### Finding a specified volume per atom among crystals that contain titanium

This protocol describes a search through 14 crystals that contain titanium for a volume per atom of 18.15 Å³, within 0.30 Å³. The candidates are calculated one by one with VASP at the PBE+D3(BJ) level.

Each candidate is listed below with its mean atomic mass, which is known in advance.

```
candidate      structure  mean atomic mass (u)
Ti3Se4S2            P3m1                  58.2
TiVTe2S2            P3m1                  69.7
HfTiBr2N2           Pmm2                  69.0
TiNbSnSe6             Cm                  81.5
TiVSeS3             P3m1                  45.7
TiSn3Se8            C2/m                  86.3
TiTeSe            P6_3mc                  84.8
Ti5Te4Se5S          P3m1                  78.4
Ti2WMoTe3Se4S         Pm                  92.2
TiMoSe2O2          P-6m2                  55.6
ZrHfTi2S8           P2/m                  51.8
TiMoTe4           P2_1/m                 109.0
Ti3MoS8            P-6m2                  41.3
Ti2VSnSe8          P-3m1                  74.8
```

The choice is guided by earlier results for crystals that contain titanium. In those, crystals with a higher mean atomic mass mostly show a larger volume per atom.

Run 1: TiSn3Se8, which gives 24.29 Å³. That is too high, so a crystal with a lower mean atomic mass is next: Ti3MoS8, with a mean atomic mass of 41.3 u. It gives 17.97 Å³. This value matches the target of 18.15 Å³, so the crystal is the one sought, and we stop here.